### Lattice parameter a of IrRu6 (P-3m1) as a function of pressure

This record follows a search for the pressure that brings the lattice parameter a of IrRu6 (P-3m1) to 2.729 Å, within 0.001 Å. All runs used PW91 in SIESTA 5.4.2. Calculations are available only at the following settings: 0, 1.5, 3 and 6 GPa.

At 0 GPa, the first run gives 2.733 Å. We know that pressure usually shortens the lattice parameters. With the value too high, the next run uses 3 GPa and gives 2.725 Å.

From a linear estimate based on the last two runs, the target should lie at about 1.5 GPa. Running at 1.5 GPa, the closest available setting, gives 2.729 Å. With this result the target of 2.729 Å is met, and the search ends.